A density of 5.11 g/cm³, within 0.10 g/cm³, is looked for among 13 crystals that contain oxygen. Candidates are calculated singly with PBEsol in Quantum ESPRESSO. The table below gives the known mean atomic mass of every candidate.

| candidate | mean atomic mass (u) |
|---|---|
| SrTaSbO6 (F-43m) | 54.0 |
| La4Al3GaO12 (R-3) | 44.9 |
| ZrHfCd2O6 (Fm-3m) | 59.1 |
| TiCO4 (Cmmm) | 20.6 |
| Ca4S3O (Pm-3m) | 34.1 |
| ZrPb4O6 (R-3c) | 92.4 |
| Zr2CO (R-3m) | 52.6 |
| CdSeO3 (Pnma) | 47.9 |
| YTaO4 (C2/m) | 55.6 |
| Ba2SrTi3O9 (Cmmm) | 43.3 |
| BaAlGaO3F2 (P-62c) | 40.0 |
| Ti2N2O (Cc) | 27.9 |
| NaNb2BiO6 (Fm-3m) | 51.4 |

Previous calculations on crystals that contain oxygen mostly show a higher density for those with a higher mean atomic mass. The search was guided accordingly.

First, YTaO4 is tried, giving 6.15 g/cm³. Too high a value is found, so the search moves to a lower mean atomic mass. For La4Al3GaO12, with 44.9 u, 6.76 g/cm³ is obtained. The result for La4Al3GaO12 moved away from the target, against the rule of thumb, so the mean atomic mass is not all that counts. The search is continued. Since the value is too high, a lower mean atomic mass is looked for. Ti2N2O (27.9 u) is chosen and gives 4.51 g/cm³. The linear estimate from the last two results is a mean atomic mass of about 32.4 u. The remaining candidate nearest to that is Ca4S3O, at 34.1 u, and it gave 2.76 g/cm³. With Ca4S3O, the result moved away from the target instead of toward it. The mean atomic mass is evidently not all that counts, and further candidates are tried. With the result below the target, Ba2SrTi3O9 is calculated next, as its mean atomic mass of 43.3 u is higher. This yields 5.86 g/cm³. Fitting a straight line to the last two results gives a mean atomic mass of about 41.1 u. So BaAlGaO3F2 is next, at 40.0 u. Its result is 5.09 g/cm³. The target of 5.11 g/cm³ is met within the tolerance, so this crystal is the one that was looked for.